Search over share of Ta replaced by Hf for a chosen volume per atom of Ta6In5 (P6_3/mmc)

Target: a volume per atom of 20.157 Å³ for Ta6In5 (P6_3/mmc), within 0.100 Å³. Setting varied: share of Ta replaced by Hf. Each run is calculated with PBE in the unnamed code. The set of permitted settings is limited to 0, 25, 66.7, 75 and 100 %.

A first calculation at 75 % gives 22.012 Å³. This is too high, and one run does not show which way to go. A second run at 100 % gives 22.767 Å³. From the last two runs, a linear estimate places the target at about 13.6 %. At 25 %, the nearest setting available, the result is 20.691 Å³. The linear estimate from the last two runs is about 5.7 %. The run at 0 %, the closest available setting, gives 20.102 Å³. This is within the tolerance of the target, and the search ends after four runs.